Determination of the biaxial strain in its plane at which Hg6TeSe2S3 (single layer) attains a given mean nearest-neighbour distance

At what biaxial strain in its plane does the mean nearest-neighbour distance of Hg6TeSe2S3 (single layer) come to 2.5547 Å? A result within 0.0006 Å is accepted, and each run is made with r2SCAN in VASP. Only a limited set of settings is available for the calculations, namely 0, +0.8, +1.6 and +2.4 %.

At 0 %, the calculation yields 2.5501 Å.
The next setting is fixed by the observation that stretching a crystal usually moves its atoms apart. As the present value is too low, the run is made at +1.6 %. It gives 2.5562 Å.
As the target lies between the outcomes at 0 % and +1.6 %, the next run is placed at +0.8 %. This yields 2.5530 Å.
No setting meets the tolerance. The neighbouring settings +0.8 % and +1.6 % give results on either side of 2.5547 Å, and the nearer of them, from +1.6 %, is 2.5562 Å. Linear interpolation between the two places the target at about +1.22 %.

The table below lists the runs described above, in the order in which they were performed.

```
strain (%)	mean nearest-neighbour distance (Å)
0	2.5501
1.6	2.5562
0.8	2.5530
```